Screening crystals with the wurtzite structure by effective hole mass

We look for a crystal with an effective hole mass of 0.272 mₑ within 0.020 mₑ among 9 crystals with the wurtzite structure. Each candidate gets its own HSE06 calculation in VASP 6.6.1. Earlier calculations supply the minimum direct gap for all candidates. We list them in the table below.

```
candidate  minimum direct gap (eV)
MgS                            4.5
ZnO                            2.5
AlN                            5.6
GaN                            3.2
ZnS                            3.4
CdS                            2.2
CdSe                           1.6
MgSe                           3.6
CdTe                           1.5
```

We let earlier results guide the choice: for crystals with the wurtzite structure, the effective hole mass is mostly larger where the minimum direct gap is larger.

The first candidate is CdS, and its effective hole mass comes out as 0.406 mₑ. Too high, so we turn to a smaller minimum direct gap and pick CdTe (1.5 eV). The result is 0.271 mₑ. That matches the target 0.272 mₑ within the tolerance, and the search stops at this crystal after two runs.